This section identifies which of 8 films that contain fluorine reaches an ionisation energy of 6.877 eV to within 0.100 eV. Each candidate is calculated in turn with LDA in VASP 6.6.1. Structural relaxation had been carried out with PBE before the present calculations. Earlier calculations give the band gap for every candidate, as listed in the following table.

```
candidate       crystal structure                     film  band gap (eV)
SrF2(311)                fluorite                    8.8 Å            5.1
BaF2(111)                fluorite                    3.6 Å            5.7
AgHF2(10-10)                 R-3m                    8.9 Å            0.8
KCaCO3F(11-20)              P-6m2                   12.9 Å            3.9
K2SiBrF5(110)                   –  12 Å, Br at the surface            1.4
Pb2PF(11-20)                 R-3m                    4.2 Å            1.0
BaClF(100)                 P4/nmm                   11.1 Å            4.9
K2SiF6(110)                     –   12 Å, F at the surface            6.6
```

For films that contain fluorine, earlier results indicate that the ionisation energy is mostly higher where the band gap is larger. This trend guides the search.

1. K2SiBrF5(110) is calculated first and gives an ionisation energy of 4.297 eV.
2. Being below the target, the result calls for a larger band gap. The next candidate, BaF2(111) at 5.7 eV, gives 7.450 eV.
3. A straight line through the last two results puts the target at a band gap of about 4.9 eV. Of the remaining candidates, BaClF(100) comes nearest (4.9 eV), and it gives 6.356 eV.
4. Linear estimation from the last two results points to a band gap of about 5.3 eV. We take SrF2(311), whose band gap of 5.1 eV is the closest available, and obtain 6.867 eV.

This crystal is therefore the one sought, found after four runs.